### Choosing the pressure for a wanted minimum direct gap of SiGe2SnO8 (P3)

The minimum direct gap of SiGe2SnO8 (P3) should come to 5.076 eV, within 0.004 eV. Runs with HSE06@PBE in GPAW search for the pressure that gives it. All crystal structures had been relaxed with another method, PBE, before these runs. Calculations can be done at 0, 5, 10 and 15 GPa and at no other settings.

The first run, at 0 GPa, gives 4.859 eV. The opening run took the outermost setting and fell short of the target. This leaves a single direction open. Moving to 5 GPa gives 5.025 eV. Still short of the target, the search goes further to 10 GPa: 5.066 eV. Moving further in the same direction, to 15 GPa, gives 5.077 eV. The result is within tolerance, which ends the search after four runs.

The runs described above are listed below in the order they were made.

| pressure (GPa) | minimum direct gap (eV) |
|---|---|
| 0 | 4.859 |
| 5 | 5.025 |
| 10 | 5.066 |
| 15 | 5.077 |